For BN (wurtzite), the task is to tune the biaxial strain in the (10-10) plane until the band gap is 5.08 eV to within 0.01 eV. The calculations were done with PBE in GPAW. For reference, the setup only allows runs at -3.6, -2.4, -1.2 and 0 %.

First run: 0 %, giving 5.21 eV. Since the first run used an extreme setting and its value was too high, the search can only move one way from there. The next run, with -2.4 %, gave 5.08 eV. That's within the tolerance, so the search is done.